Target: a band gap of 6.81 eV, within 0.20 eV. Candidates: 9 crystals that contain carbon. Method: TASK in VASP 6.6.1, one calculation at a time. The geometries come from an earlier relaxation with rVV10. The mean atomic mass is known for all of them. It is listed below.

```
candidate,mean atomic mass (u)
H4CN2O (P2_12_12),8
TeH4CN2 (P2_12_12),21
H4SeCN2 (P2_12_12),15
H3CCl (P2_1/c),10
H3CF (P2_1/c),7
AgCNO (P2_1/m),37
H3CBr (P2_1/c),19
Ag2C2SN2O (Pm),39
H4CSN2 (P2_12_12),10
```

Earlier data on crystals that contain carbon help here. Those with a higher mean atomic mass tend to have a smaller band gap. So the mean atomic mass points to the next candidate.

Start with H4CSN2. Result: 4.10 eV. Since the result is too low, the next candidate has a lower mean atomic mass. This is H3CF, with 7 u. Its result: 9.45 eV. From the last two results, a straight line gives a mean atomic mass of about 8 u. The candidate H4CN2O, at 8 u, is nearest. It gives 6.73 eV. This crystal matches the target 6.81 eV. The search stops after three runs.